### Finding a crystal with a target formation energy among crystals of space group P1 that contain phosphorus

In this example we have 12 crystals of space group P1 that contain phosphorus and want to find one whose formation energy is -0.71 eV/atom, within 0.02 eV/atom. The formation energy is calculated for one candidate at a time, using PBE in VASP.

For each candidate we also know the volume per atom from previous calculations. These values are collected in the following table.

```
candidate     volume per atom (Å³)
In4AsPO10                    13.55
Ga4Sb2AsP                    25.94
In4Sb2AsP                    32.07
Al4Sb2AsP                    25.95
Al3Ga3AsP5                   21.29
AlGa3In2AsP5                 23.02
Ta2Nb2As3P                   17.23
GaInAsP                      24.98
Ga4In4As3P5                  24.63
Ga5SbAsP3                    22.98
AlIn3As2P2                   26.35
Li2AsPSe4                    22.40
```

To choose among the candidates, we rely on earlier results for crystals of space group P1 that contain phosphorus. In those, a larger volume per atom has mostly been accompanied by a higher formation energy. Our first choice is In4Sb2AsP. Its formation energy turns out to be -0.15 eV/atom. Since the result is too high, the next candidate should have a smaller volume per atom. Ga4Sb2AsP, at 25.94 Å³, gives -0.23 eV/atom. To bring the value down toward the target, we pick a crystal with a smaller volume per atom, namely Al3Ga3AsP5 with 21.29 Å³. It yields -0.50 eV/atom. Estimate by straight line: volume per atom ≈ 17.67 Å³. Next Ta2Nb2As3P (17.23 Å³): -0.70 eV/atom. So this is the crystal we were looking for, with a result close enough to -0.71 eV/atom. The search took four runs.